Search among crystals that contain sodium for a given mean nearest-neighbour distance

Target: a mean nearest-neighbour distance of 2.7834 Å, within 0.0400 Å, among 10 crystals that contain sodium. Each candidate is calculated in turn with PBE in the unnamed plane-wave code. Each candidate's mean atomic mass is known from the start. The values are as follows.

| candidate | structure | mean atomic mass (u) |
|---|---|---|
| NaZr2HO5 | Cm | 31.83 |
| Na3LiFe4Se8 | P1 | 58.19 |
| NaGdO2 | I4_1/amd | 53.06 |
| NaSc3HgSb2As2 | Cmm2 | 83.53 |
| NaLiSb2Se4 | Pmm2 | 73.67 |
| NaReO4 | I4_1/a | 45.53 |
| NaW2S4 | P2/m | 74.13 |
| Na3SbSeS3 | R3m | 45.74 |
| NaSc2AgTe2Se2 | P4/mmm | 79.24 |
| NaCdAsO4 | Pnma | 39.19 |

Earlier results for crystals that contain sodium show that those with a higher mean atomic mass mostly have a larger mean nearest-neighbour distance. This was used to guide the choice.

The first candidate is NaW2S4, with a mean nearest-neighbour distance of 2.5069 Å. The result is too low, so a crystal with a higher mean atomic mass is taken next: NaSc3HgSb2As2, with 83.53 u. It gives 2.7517 Å. The target of 2.7834 Å is met by this crystal. The search is complete after two runs.